**Screening films that contain lanthanum by electron affinity**

Among 10 films that contain lanthanum, I want one whose electron affinity is 1.179 eV, within 0.080 eV. I run HSE06@PBE in GPAW 26.7.0, one candidate after another. The geometries come from an earlier r2SCAN relaxation.

Each candidate's band gap, taken from earlier calculations, is shown below.

```
candidate,crystal structure,film,band gap (eV)
LaLuO3(11-20),P3m1,7.5 Å,4.3
LaOF(0001),R-3m,6.7 Å,5.8
LaCO(010),C2/m,7.9 Å,4.5
LaTaSiGeO8(100),I-4m2,3.5 Å,3.9
LaAsTe(010),Pnma,8.3 Å,1.3
NaLaTe2(10-10),R-3m,7.9 Å,2.6
LaCl3(0001),P6_3/m,8.7 Å,6.5
LaSO(110),Cmce,10.7 Å,2.9
LaHS(100),P4/nmm,16.3 Å,1.4
La2SO2(11-20),P-3m1,6.0 Å,3.4
```

Previous results for films that contain lanthanum link band gap and electron affinity. Those with a larger band gap mostly have a smaller electron affinity, and I choose on that basis.

The first calculation, for LaOF(0001), gives 0.903 eV. Below target. The next choice is LaCO(010), with a smaller band gap of 4.5 eV, giving 0.940 eV. That is below the target. Next is LaLuO3(11-20), with a smaller band gap of 4.3 eV. Result: 1.140 eV. That is the crystal sought. I needed three runs to find it.